# Crystals of the NiAs type that contain tellurium: locating a crystal with a chosen density

We search 12 crystals of the NiAs type that contain tellurium for a density of 5.93 g/cm³. The tolerance is 0.10 g/cm³. Candidates are calculated one after the other with PBE in VASP 6.6.1. The table lists the mean atomic mass of each candidate, which is already known.

```
candidate  mean atomic mass (u)
BTe                        69.2
BiTe                      168.3
CdTe                      120.0
HgTe                      164.1
PdTe                      117.0
WTe                       155.7
RhTe                      115.3
BaTe                      132.5
TiTe                       87.7
TeO                        71.8
NiTe                       93.1
BeTe                       68.3
```

In earlier results for crystals of the NiAs type that contain tellurium, a higher density mostly comes with a higher mean atomic mass. Candidates are chosen with this in mind.

For PdTe, the first candidate, the density is 8.82 g/cm³. This is too high, so a crystal with a lower mean atomic mass is next: BeTe, with 68.3 u. It gives 5.88 g/cm³. This is the crystal sought. In total, two runs were made.